The question is at which pressure the volume per atom of Ge2Pb5C3 (P3m1) reaches 21.2 Å³, within 0.1 Å³. Calculations with PBEsol in VASP are used to answer it. Only the settings 0, 1.5, 3 and 4.5 GPa were available for the calculations.

At 0 GPa, the result was 22.6 Å³.

Since the value so far is too high and pressure lowers the volume per atom, the search continued with 1.5 GPa. This run gave 22.1 Å³.

A linear estimate from the last two results places the target near 4.2 GPa. The run at 4.5 GPa, the closest setting available, gave 21.2 Å³.

This result falls within the accepted tolerance around the target of 21.2 Å³. No further setting was tested.